# Finding the biaxial strain in the (001) plane that gives YNiSb (half-Heusler) the wanted volume per atom

The question for YNiSb (half-Heusler) is which biaxial strain in the (001) plane puts its volume per atom at 19.962 Å³, allowing 0.060 Å³ either way. We find out with PET-MAD-S 1.6+D3(BJ) calculations in UPET. Only the settings -3.6, -2.4, -1.2 and 0 % were available for the calculations.

The search begins at 0 %, with a result of 20.734 Å³. The value so far is too high. Since stretching a crystal usually gives it more volume, the next setting should lie on the side that corrects this, so we try -1.2 %, which gives 20.356 Å³. From the last two runs, a linear estimate gives about -2.5 %. We take the nearest available setting, -2.4 %, and obtain 19.981 Å³. Since the result now agrees with the target within the tolerance, no further runs are needed.